This section determines the biaxial strain in the (010) plane at which Al2GaInN4 (Pm) attains a band gap of 1.439 eV, with a tolerance of 0.030 eV. All runs use PBEsol in VASP. Calculations can be run only at the settings -2.4, -1.2, 0, +1.2 and +2.4 %.

We begin at +2.4 %. The result is 1.267 eV. The opening run sat at one end of the range of settings. Its value is too low. This leaves only the settings on one side. The search continues with 0 %, which yields 1.633 eV. A linear estimate from the last two runs puts the target near +1.3 %. We run at +1.2 %, the closest available setting, and obtain 1.454 eV. With this result the target is met within the tolerance. In total the search took three runs.